Target: a band gap of 1.942 eV ± 0.080 eV, sought among 10 crystals that contain aluminium. Each candidate is a separate PBE calculation in CP2K. Previous calculations supply the mean nearest-neighbour distance of each candidate, shown in the table that follows.

<table>
<tr><th>candidate</th><th>structure</th><th>mean nearest-neighbour distance (Å)</th></tr>
<tr><td>Sc2Al3InN6</td><td>C2/m</td><td>2.1554</td></tr>
<tr><td>Al2GaAsP2</td><td>Imm2</td><td>2.4023</td></tr>
<tr><td>NaLiAlCoO4</td><td>Cm</td><td>1.9879</td></tr>
<tr><td>AlRh</td><td>P3m1</td><td>2.5063</td></tr>
<tr><td>AlBiSb2</td><td>P-4m2</td><td>2.8102</td></tr>
<tr><td>Lu2ScAlO6</td><td>P-6m2</td><td>2.0173</td></tr>
<tr><td>MgAl</td><td>R-3m</td><td>3.0062</td></tr>
<tr><td>Ti3Al3Ru2</td><td>Pmm2</td><td>2.6298</td></tr>
<tr><td>GaAlP2</td><td>Cm</td><td>2.3832</td></tr>
<tr><td>ScAlAsP</td><td>Pmm2</td><td>2.4767</td></tr>
</table>

Earlier results for crystals that contain aluminium show that those with a larger mean nearest-neighbour distance mostly have a smaller band gap, and this guided the choice of candidates.

1. The first candidate is Al2GaAsP2, with a band gap of 1.543 eV.
2. With the result too low, the next choice is Sc2Al3InN6, which has a smaller mean nearest-neighbour distance (2.1554 Å). The calculation gives 1.953 eV.

That matches 1.942 eV closely enough, so the search stops after two runs.